# Finding a crystal with a given elastic constant C13 among crystals of space group I4/mmm that contain molybdenum

We searched 10 crystals of space group I4/mmm that contain molybdenum for one with an elastic constant C13 of 202 GPa, within 3 GPa. Each candidate was calculated in turn with PBEsol in VASP 6.6.1. The candidates and their formation energy, taken from earlier calculations, are given below.

```
candidate,formation energy (eV/atom)
Nb2Mo,-0.1037
W2Mo,-0.0078
W2MoSi6,-0.5005
Ta2Mo3,-0.1864
NbMo2,-0.1122
Pd8Mo,-0.1187
TiMo2,-0.1663
TaMo2,-0.1701
Al4CuMo,-0.1829
Ta2Mo,-0.1447
```

Earlier results for crystals of space group I4/mmm that contain molybdenum show that those with a higher formation energy mostly have a higher elastic constant C13. We used this to guide the choice. Ta2Mo3 was calculated first. It gives 161 GPa. To raise the result, we chose Nb2Mo, whose formation energy is higher (-0.1037 eV/atom). This gives 145 GPa. The result for Nb2Mo runs against the expected trend. So the formation energy does not fully determine the outcome. To raise the result, we chose W2Mo, whose formation energy is higher (-0.0078 eV/atom). This gives 201 GPa. Its value matches 202 GPa within the tolerance, so this crystal is the one we looked for.